Which biaxial strain in the (001) plane brings Sr2TiMnO6 (P4/mmm) to the desired mean nearest-neighbour distance

For Sr2TiMnO6 (P4/mmm), the aim was to find the biaxial strain in the (001) plane at which the mean nearest-neighbour distance reaches 2.078 Å, to within 0.001 Å. The calculations were made with PBE in VASP. Only the settings -1.6, -0.8, 0, +0.8 and +1.6 % can be run, and no values in between.

I began at 0 %, which gave 2.085 Å. With the result too high, I relied on the fact that stretching a crystal usually moves its atoms apart. That points towards −1.6 %, which gave 2.073 Å. The last two runs, joined by a straight line, suggest about −0.93 %. At −0.8 %, the nearest setting available, the result was 2.079 Å. As this is within the tolerance, no further runs were needed. The search took three runs in total.